Using PET-OMAD-S in UPET, we calculate the entropy at 298 K of 11 crystals of space group P-3m1 that contain selenium one by one until a value of 53.2 J/(K·mol of atoms), within 0.5 J/(K·mol of atoms), is found.

Each candidate's mean atomic mass is available beforehand and is shown below.

```
candidate,mean atomic mass (u)
CdPb2Se3,127
CsAu3Se2,147
MgPb2Se3,113
La2SeO2,78
CdPb2SeS2,112
SnPb2SeS2,113
MgPb2SeS2,97
KAu3Se2,131
Cd3TeSe2,104
SnPb2Se3,128
Pb3TeSe2,151
```

Earlier results for crystals of space group P-3m1 that contain selenium show a tendency for the entropy at 298 K to be higher when the mean atomic mass is higher. This is used to guide the selection.

The first candidate is SnPb2SeS2, with an entropy at 298 K of 47.3 J/(K·mol of atoms). The result lies below the target. Moving to a higher mean atomic mass, we calculate KAu3Se2 (mean atomic mass 131 u) and find 51.0 J/(K·mol of atoms). From the last two results, a linear estimate suggests a mean atomic mass of about 142 u. We therefore calculate CsAu3Se2, whose mean atomic mass of 147 u is the closest left, and obtain 52.9 J/(K·mol of atoms). No further crystals need to be examined, since this one meets the target within the tolerance.